**Locating a desired elastic constant C44 among crystals that contain tantalum**

To find a crystal among 15 crystals that contain tantalum with an elastic constant C44 of 78.09 GPa to within 7.00 GPa, sequential PET-MAD-S 1.6 calculations were carried out in UPET 0.3.1. Prior calculations supplied the formation energy for the candidates, which is tabulated as follows.

| candidate | structure | formation energy (eV/atom) |
|---|---|---|
| TaNbN | P31m | -1.05 |
| Ta2NbN3 | P-62c | -1.30 |
| Ti2Ta2VC5 | R-3m | -0.85 |
| Ti3TaC4 | Pm-3m | -1.02 |
| TaNbMo2 | Heusler | -0.15 |
| TaVGe | P3m1 | 0.07 |
| Ta2Nb2CN3 | P3m1 | -1.03 |
| Ta2WN3 | P-62m | -1.02 |
| TaV2Si3C6 | P3m1 | -0.15 |
| Ta2W2MoN5 | P3m1 | -0.67 |
| Ta2NbRu4W | P4mm | -0.19 |
| ScTa5 | P-62m | 0.24 |
| Ta4NbC5 | R-3m | -0.73 |
| TaNbRuC | P-6m2 | -0.48 |
| TaC | rock salt | -0.73 |

The selection relied on a trend observed earlier for crystals that contain tantalum: where the formation energy was higher, the elastic constant C44 was mostly lower.

The calculation for TaNbN, the first candidate, yielded 115.41 GPa.

The value lay above the target, and the search moved to a higher formation energy. The candidate TaC, with a formation energy of -0.73 eV/atom, gave 87.43 GPa.

From a straight line through the two latest results, the target was expected near a formation energy of -0.62 eV/atom. We therefore calculated Ta2W2MoN5, with -0.67 eV/atom, and obtained 78.68 GPa.

This value fell within the tolerance, so the crystal was accepted and the search was concluded.